**Selecting among films that contain vanadium by surface energy**

Which of 8 films that contain vanadium has a surface energy of 1.24 J/m², within 0.03 J/m²? To answer this, the candidates are calculated one at a time with CHGNet 0.3.0 in the chgnet package.

For each candidate, the mean nearest-neighbour distance is already known from earlier calculations. The following table gives these values.

| candidate | crystal structure | film | mean nearest-neighbour distance (Å) |
|---|---|---|---|
| TaVO5(010) | P2_1/m | 5.6 Å | 1.7869 |
| VF2(001) | rutile | 4.9 Å | 2.0311 |
| MgV2O6(010) | C2/m | 6.9 Å | 1.7470 |
| VPt3(111) | Cu3Au type | 6.7 Å | 2.6941 |
| V4GaS8(001) | F-43m | 9.6 Å | 2.2725 |
| VPd3(100) | I4/mmm | 3.8 Å | 2.5343 |
| TiVO4(100) | I-4m2 | 3.7 Å | 1.8547 |
| Hf2VRh(110) | P4/mmm | 9.1 Å | 2.7532 |

The choice is guided by earlier results. For films that contain vanadium, those with a larger mean nearest-neighbour distance mostly show a higher surface energy.

The first calculation is for VPd3(100). Its surface energy is 1.04 J/m². This falls short of the target. The next crystal, Hf2VRh(110), has a larger mean nearest-neighbour distance of 2.7532 Å. Its result is 1.22 J/m². The value is close enough to 1.24 J/m². This crystal is therefore the answer.